Screening of crystals of space group P6_3mc for a specified effective electron mass

This memo sets out a search among 9 crystals of space group P6_3mc for an effective electron mass of 0.18 mₑ within 0.02 mₑ, calculating one candidate at a time with r2SCAN in the unnamed code.

Values of band gap from earlier calculations are available for all candidates and are given here.

| candidate | band gap (eV) |
|---|---|
| CuCNO | 1.713 |
| Zn2CdTe3 | 1.371 |
| Zn2GeO3 | 0.728 |
| SiGeO4 | 5.127 |
| Zn3PbTe4 | 0.676 |
| TiSiO4 | 4.575 |
| CaGaAsO | 2.095 |
| AlGaInP3 | 1.407 |
| ZnSe | 1.877 |

In crystals of space group P6_3mc, earlier calculations show the effective electron mass tending to be larger when the band gap is larger. Candidates are chosen with this in mind.

1. The first calculation, for Zn2GeO3, yields 0.30 mₑ.
2. Since the value is too high, the search moves to a smaller band gap and takes Zn3PbTe4 (0.676 eV), which yields 0.18 mₑ.

That identifies the crystal sought. The search is complete after two runs.